The aim is to find, by calculation with rigid-ion Morse in LAMMPS, the biaxial strain in the (001) plane for which the minimum optical phonon frequency of SrSnO3 (Imma) equals 82.12 cm⁻¹ within 2.00 cm⁻¹. Calculations are available at -4.5, -3, -1.5 and 0 % and at no other settings.

Starting at 0 % gives a value of 31.39 cm⁻¹. The first run was placed at one end of the range of settings, and its result came out too low. Only settings on one side are left to try, so the search moves to −1.5 %, which gives 52.15 cm⁻¹.

A straight line through the last two runs reaches the target at about −3.7 %. The nearest available setting is −3 %, which gives 65.25 cm⁻¹. Fitting a straight line to the last two runs gives an estimate of about −4.9 % for the target. With −4.5 % as the nearest available setting, the result is 80.97 cm⁻¹. With this result inside the tolerance, the search stops here, having taken four runs.